### Screening crystals that contain arsenic for a chosen maximum zone-centre phonon frequency without LO shift

Runs with MACE-MPA-0 in MACE are used to find a crystal with a maximum zone-centre phonon frequency without LO shift of 305 cm⁻¹, within 9 cm⁻¹. There are 13 crystals that contain arsenic to choose from, and they are calculated one at a time.

Earlier calculations give the mean nearest-neighbour distance for every candidate. They are listed below.

```
candidate              mean nearest-neighbour distance (Å)
CaZn2AsP (P3m1)                                     2.5929
SrVNiAs2 (I-4m2)                                    2.6080
Al4SbAs3 (P-43m)                                    2.5075
Cu4Sn4AsP3 (P-43m)                                  2.7106
Al3SbAsP (Cm)                                       2.4414
GaAgAsCl (I2_12_12_1)                               2.4514
GaIn5SbAs5 (Cm)                                     2.6394
In6Sb3As2P (Cm)                                     2.7783
V2MnCoAs2 (R3m)                                     2.3744
TbGaAs (P-6m2)                                      2.7461
Al3In3AsP5 (Pmm2)                                   2.4457
Ta2AsP (P-6m2)                                      2.5511
Al2Ga3As4N (R3m)                                    2.3300
```

Within crystals that contain arsenic, the maximum zone-centre phonon frequency without LO shift is mostly lower where the mean nearest-neighbour distance is larger. This rule from earlier results directs the search. The first run is for GaAgAsCl. It gives 260 cm⁻¹. The value is below the target. The next candidate should have a smaller mean nearest-neighbour distance. V2MnCoAs2 has 2.3744 Å, and it gives 261 cm⁻¹. The result is too low. So the search turns to a smaller mean nearest-neighbour distance. The choice is Al2Ga3As4N, at 2.3300 Å. Its result is 519 cm⁻¹. This search found no crystal that meets the target of 305 cm⁻¹. After three runs, the expected mean nearest-neighbour distance lies between 2.3300 Å and 2.3744 Å. None of the candidates not yet tried has a value there. The closest result came from V2MnCoAs2, at 261 cm⁻¹.